# Screening crystals that contain indium by c-axis Drude plasma energy

Which crystal, of 12 crystals that contain indium, reaches a c-axis Drude plasma energy of 6.85 eV, within 0.20 eV? Candidates are calculated singly with PBE in VASP.

The table lists the volume per atom of each candidate, taken from earlier calculations.

| candidate | structure | volume per atom (Å³) |
|---|---|---|
| TaInS2 | P-6m2 | 21.5 |
| TaInO2 | P-6m2 | 14.4 |
| In2Ni3Au | P-3m1 | 15.1 |
| In3CoCu | P3m1 | 18.8 |
| Zn3In2 | R-3m | 21.6 |
| InCo2Sb | P-6m2 | 17.5 |
| GaInSbN | R3m | 22.5 |
| InSn3 | I4/mmm | 27.9 |
| In3Au | P4/mmm | 24.7 |
| In3NiCu | P3m1 | 19.0 |
| In3Ni2 | P-3m1 | 18.3 |
| In3Ag | P4/mmm | 24.3 |

Among crystals that contain indium, a larger volume per atom has mostly gone with a higher c-axis Drude plasma energy in earlier results. The choice follows this trend.

Starting with InSn3 gives 9.68 eV. Too high. Next comes GaInSbN, with a smaller volume per atom of 22.5 Å³. Result: 1.92 eV. A linear estimate from the last two results gives a volume per atom of about 25.9 Å³. The closest remaining candidate is In3Au, with 24.7 Å³. It gives 7.57 eV. A straight line through the last two results puts the target at a volume per atom of about 24.4 Å³. In3Ag comes nearest among those left, at 24.3 Å³, and gives 6.96 eV. The result lies within the tolerance, so this is the crystal being sought.